Our task is to locate the thickness of a film with (001) faces that brings the mean nearest-neighbour distance of ZrS2 (P2_1/c) to 2.42 Å, within 0.01 Å, by means of PBEsol calculations in the unnamed code. Runs may be carried out at 6.2, 9.3, 12.4 and 15.6 Å, and at no other settings.

A first calculation at 9.3 Å gives a value of 2.45 Å.

Because the value is too high and its dependence on the setting is not yet known, a second run follows at 6.2 Å. It gives 2.42 Å.

This agrees with the target within the tolerance, and the search concludes.